The target was an elastic constant C33 of 105.6 GPa, with a tolerance of 8.0 GPa, and the candidates were 9 crystals of space group P4/mmm. Each run used SevenNet-l3i5 in SevenNet 0.13.0 and covered a single candidate.

Each candidate's volume per atom had been calculated earlier. The values were as follows.

| candidate | volume per atom (Å³) |
|---|---|
| Ba2GaSbO6 | 13.857 |
| Ca6GeSnO2 | 22.055 |
| NiRuSi2 | 12.072 |
| SrHf2PbO6 | 14.278 |
| Ba3CdP2O | 32.714 |
| Mg2ZnCdS4 | 18.563 |
| Ca2ZrPbO6 | 14.826 |
| BaSn2PbSe6 | 29.225 |
| V3Mo | 14.118 |

Among crystals of space group P4/mmm, earlier results showed that the elastic constant C33 was mostly lower where the volume per atom was larger. The search followed this trend. A first run was made for Ca2ZrPbO6, giving 256.1 GPa. Since the last result was too high, a candidate with a larger volume per atom was taken. For BaSn2PbSe6 (29.225 Å³), 97.4 GPa was obtained. The value lay below the target, so the search moved to a smaller volume per atom. For Ca6GeSnO2, with 22.055 Å³, the calculation gave 100.3 GPa. The value was close enough to 105.6 GPa, and the search stopped with this crystal.